**Determination of the biaxial strain in the (0001) plane at which TiSe2 (CdI2 type) attains a prescribed maximum zone-centre phonon frequency without LO shift**

The biaxial strain in the (0001) plane at which the maximum zone-centre phonon frequency without LO shift of TiSe2 (CdI2 type) reaches 326.20 cm⁻¹, within 0.70 cm⁻¹, is determined from calculations with LDA in CP2K. Runs can be carried out at -2.4, -1.6, -0.8 and 0 % and at no other settings.

The first calculation, at 0 %, gives 315.15 cm⁻¹. Since the value at the extreme setting used first was too low, the search was continued on the only remaining side, with -0.8 %. A value of 320.04 cm⁻¹ was obtained. A straight line through the last two results reaches the target at about -1.81 %. The nearest available setting, -1.6 %, gives 324.40 cm⁻¹. The target has not yet been reached in the direction taken, and the search is continued at -2.4 %, where 327.94 cm⁻¹ is obtained. The search was ended without a match. Although 326.20 cm⁻¹ lies between the results of -2.4 % and -1.6 %, adjacent in the set of available settings, both deviate by more than the tolerance. The nearest value, 327.94 cm⁻¹, was obtained with -2.4 %, and interpolation places the target at about -2.01 %.